### Biaxial strain in the (001) plane needed to reach a target density in AlGaWO6 (P-42_1m)

At which biaxial strain in the (001) plane does the density of AlGaWO6 (P-42_1m) reach 6.622 g/cm³, within 0.009 g/cm³? This is answered here by calculations with PBE in VASP. Keep in mind that runs exist only for -1, -0.5, 0, +0.5 and +1 %, so the answer must be one of these settings.

The first run, at +0.5 %, gives 6.664 g/cm³. The value so far is too high. Since stretching a crystal usually lowers its density, the next setting to try is +1 %, which gives 6.617 g/cm³. This is close enough to 6.622 g/cm³ to stop, after two runs in total.